### Tuning the band gap of ZnSnBr6 (single layer) by share of Br replaced by I

We seek the share of Br replaced by I that brings the band gap of ZnSnBr6 (single layer) to 1.199 eV, within 0.009 eV, using rSCAN calculations in VASP. Before these calculations, the structures had been relaxed with PBEsol. Only the settings 0, 33.3, 66.7, 83.3 and 100 % are available for calculation.

Run 1 (0 %): 2.472 eV. Since the first run already sat at an end of the range and came out too high, every remaining candidate lies on one side of it. Next: 33.3 %. Result: 1.867 eV. By a straight line through the last two points, the target lies at about 70 %. Next run at 66.7 %, the nearest possible setting, gives 1.465 eV. Estimate (straight line, last two runs): 89 %. Available setting closest to it: 83.3 %, with 1.215 eV. Continuing in the same direction, to 100 %: 1.171 eV. The available settings do not reach 1.199 eV within the tolerance. The bracketing neighbours are 83.3 % and 100 %, and the closer of the two is 83.3 %, with 1.215 eV. Joining the two results by a straight line, the target corresponds to about 89 %.